We want to find the biaxial strain in the (001) plane at which the basal-plane lattice thermal conductivity at 300 K of C (diamond) comes to 2204.3 W/(m K), to within 30.0 W/(m K), and use PBEsol calculations in GPAW for this purpose. The calculations can only be run at the following settings: -1.6, -0.8, +0.8 and +1.6 %.

The search begins at -0.8 %, where the value is 2508.5 W/(m K). Too high, then. To learn which way to go, a second run is made at +1.6 %, and it gives 2061.3 W/(m K). Drawing a straight line through the last two results, we expect the target near +0.83 %. We run the closest available setting, +0.8 %, and obtain 2207.8 W/(m K). This result is close enough to the target of 2204.3 W/(m K), and the search stops after three runs.